Selection of a crystal by formation energy from crystals that contain niobium

The search concerns 8 crystals that contain niobium, of which one with a formation energy of -0.57 eV/atom (within 0.10 eV/atom) is wanted. Each formation energy is calculated separately with r2SCAN in VASP.

The mean nearest-neighbour distance of each candidate is known from earlier calculations and is listed below.

| candidate | structure | mean nearest-neighbour distance (Å) |
|---|---|---|
| K3TaNb2O9 | Cm | 2.099 |
| Hf3Nb5N8 | Amm2 | 2.182 |
| TiNbAl6 | C2/m | 2.699 |
| Ba3SrNb2O9 | P6_3/mmc | 2.158 |
| TaNbP2O10 | Pm | 1.692 |
| TiTaNbC3 | P3m1 | 2.207 |
| Ba2HfNbO6 | R-3m | 2.230 |
| NbAg3S4 | P-43m | 2.419 |

Earlier results for crystals that contain niobium show that a larger mean nearest-neighbour distance mostly goes with a higher formation energy. This is used to guide the choice.

The search starts with Ba3SrNb2O9, giving -3.22 eV/atom. The result falls short of the target, and a candidate with a larger mean nearest-neighbour distance is therefore chosen, namely NbAg3S4 (2.419 Å). It yields -0.58 eV/atom. This crystal is therefore the one sought, and the search is ended.